At which share of Zr replaced by Hf does the lattice parameter a of ZrO2 (P2_1/c) come to 5.1292 Å, within 0.0030 Å? To answer this, PBEsol calculations are run in VASP 6.6.1 at several settings. Runs are available only at the following settings: 0, 25, 50, 75 and 100 %.

A first run is made at 75 %. It gives 5.0912 Å.

The value so far is too low, but one run gives no direction. A second run at 50 % gives 5.1047 Å.

A straight line through the last two runs reaches the target at about 5 %. The nearest available setting is 0 %, which gives 5.1309 Å.

This result is within the tolerance, so the search ends here.